# Searching crystals of 5 elements for a chosen effective electron mass

Among 11 crystals of 5 elements, which one has an effective electron mass of 0.39 mₑ (within 0.03 mₑ)? We compute candidates singly with PBEsol in Quantum ESPRESSO.

From earlier calculations we already know the band gap of every candidate. The table collects these values.

| candidate | structure | band gap (eV) |
|---|---|---|
| ZrHfW2N4O4 | P1 | 0.88 |
| Mg2ZnHgTe3S | Pmm2 | 0.53 |
| Y4AlGaIn4N10 | P2/m | 1.36 |
| KSrGeO3F | P-6m2 | 2.76 |
| BaSrCd2As4O14 | P1 | 2.58 |
| Y4Sc2GaInN8 | Cm | 0.72 |
| NaLiMoSnO6 | R3 | 2.29 |
| Ba2SrCaZr4O12 | I4/mmm | 3.22 |
| AlGaIn2S5O | Cm | 0.68 |
| BaSrZrTiO6 | Pmm2 | 2.46 |
| Ba4ZrTi2SnO12 | Pmm2 | 2.71 |

To choose candidates, we use a trend from earlier results: among crystals of 5 elements, a larger band gap mostly comes with a larger effective electron mass.

First we compute KSrGeO3F and find an effective electron mass of 0.51 mₑ. That is too high, so we take a crystal with a smaller band gap: BaSrCd2As4O14, with 2.58 eV. It gives 0.37 mₑ. This meets the target 0.39 mₑ, so this crystal is the one we look for. The search ends after two runs.